### ZnSiP2 (I-42d): solving for the share of P replaced by As at a wanted Young's modulus

Target: Young's modulus of ZnSiP2 (I-42d) equal to 124 GPa within 1 GPa, varying share of P replaced by As. Method PBEsol, code VASP. There are no runs outside 0, 25, 50, 75 and 100 %, so intermediate settings cannot be checked.

Starting at 25 % gives 131 GPa. Too high. With a single point the direction is unknown, so a second run at 0 %: 139 GPa.

Fitting a line through the last two results puts the target near 47 %. I ran the nearest setting, 50 %: 124 GPa. This meets the target within the tolerance. Total: three runs.